The question to be answered is at which biaxial strain in the (001) plane the band gap of GaAl3N4 (Pm-3m) reaches 1.432 eV, within 0.010 eV. It is answered by calculations with PBE in Quantum ESPRESSO. Calculations can be carried out at the following settings only: 0, +0.75, +1.5 and +2.25 %.

First, the calculation is carried out at 0 %. The result is 1.735 eV. The value from the first run, made at a limiting setting, is too high. The search is thus confined to one side, and +1.5 % is tried next, giving 1.526 eV.

The linear estimate from the last two runs is about +2.17 %. Since +2.25 % is the nearest available setting, it is chosen, and it gives 1.436 eV. This value is accepted, as it lies within the tolerance of the target.